### Finding the pressure that sets the mean nearest-neighbour distance of Ta3AgW4 (Pm)

The question is at which pressure the mean nearest-neighbour distance of Ta3AgW4 (Pm) reaches 2.7524 Å, within 0.0020 Å. Calculations with EAM in LAMMPS 22 Jul 2025 answer it. Runs are available only at 0, 5, 10 and 15 GPa.

The first setting is 10 GPa. It gives 2.7231 Å. So far the result is too low. Because pressure usually brings the atoms closer together, the search moved to 5 GPa. That run gave 2.7377 Å. A straight line through the last two results meets the target near 0.0 GPa. The run at 0 GPa gives 2.7534 Å. The target of 2.7524 Å is reached within the tolerance. The search ends here after three runs.